Which of 10 crystals of space group Pm that contain silicon has a transverse speed of sound of 2.467 km/s, to within 0.200 km/s? To answer this, the transverse speed of sound is calculated for individual candidates in turn, using PBEsol in the unnamed code. The mean atomic mass of each candidate is already known and is listed below.

```
candidate     mean atomic mass (u)
Si5SnN8                         27
Si7GeC8                         23
SiC3N4                          15
Si6SnC                          37
HfSi4GeN8                       34
SiGe4SnN8                       39
MgMnCu4Si2S8                    40
Zr2TiPtSi4                      67
Si7PbC8                         31
Si7SnC8                         26
```

Within crystals of space group Pm that contain silicon, earlier results show a lower transverse speed of sound for most of those with a higher mean atomic mass. This serves as a guide in choosing among the candidates.

A first calculation, for SiC3N4, gives 7.664 km/s. To lower the result, the next crystal has a higher mean atomic mass: Zr2TiPtSi4, at 67 u. Its calculation gives 2.575 km/s. The search is therefore complete, with this crystal as the result after two runs.